### Finding the biaxial strain in the (0001) plane that gives LuAuGe (P6_3mc) a target density

We determine, through calculations with PBEsol in VASP, the biaxial strain in the (0001) plane at which the density of LuAuGe (P6_3mc) equals 12.63 g/cm³ within 0.04 g/cm³. Because the runs could be performed only at 0, +1.5, +3 and +4.5 %, the search for the wanted value is restricted to these settings.

Starting at +4.5 %, the calculation returns 11.93 g/cm³.
The value so far was too low. Because stretching a crystal usually lowers its density, the next run used +3 %, which gave 12.17 g/cm³.
Following a linear estimate of about +0.1 % from the last two runs, we take the closest available setting, 0 %, which gives 12.64 g/cm³.
The value is therefore acceptable, and the search concludes after three runs in total.